## Determination of the biaxial strain in the (0001) plane that sets the in-plane stress of W4Se5S3 (P3m1)

At which biaxial strain in the (0001) plane does the in-plane stress of W4Se5S3 (P3m1) come to -2.3 GPa, to within 0.5 GPa? Calculations with rev-vdW-DF2 in VASP are used to find out. Calculations are available only at the following settings: -2, -1, +1 and +2 %.

Run 1 at -2 % gives -5.4 GPa. Given that the present value is too low and that more stretching needs more tensile stress, the appropriate next setting is -1 %. It gives -2.6 GPa. This is within the tolerance, and the search ends.